Selecting one of the crystals that contain copper by its Debye temperature

The aim is to find, among 10 crystals that contain copper, a crystal whose Debye temperature is 237 K within 10 K. Each candidate is calculated in turn with PBEsol in the unnamed code. The mean atomic mass is available for all candidates and appears in the following table.

| candidate | mean atomic mass (u) |
|---|---|
| NiCuRu2 (P3m1) | 81.1 |
| NaCu2 (cubic Laves) | 50.0 |
| HfZnCu2Se4 (I-4) | 85.9 |
| GaCuAg (P3m1) | 80.4 |
| AlCu2Ag (P-3m1) | 65.5 |
| Nb3AlCu2 (P4/mmm) | 72.1 |
| YScCu2 (P4/mmm) | 65.2 |
| TiAlCu (Imma) | 46.1 |
| AlCuPd2 (Pmmm) | 75.8 |
| Al5CuRuW (P4/mmm) | 60.4 |

We rely on a trend found in earlier results for crystals that contain copper. A higher mean atomic mass there mostly comes with a lower Debye temperature. This trend informs which candidate to try.

The first calculation, for HfZnCu2Se4, gives 189 K. This result is too low, so the next candidate should have a lower mean atomic mass. It is GaCuAg, with a mean atomic mass of 80.4 u, and gives 241 K. This crystal meets the target within the tolerance. The search is complete.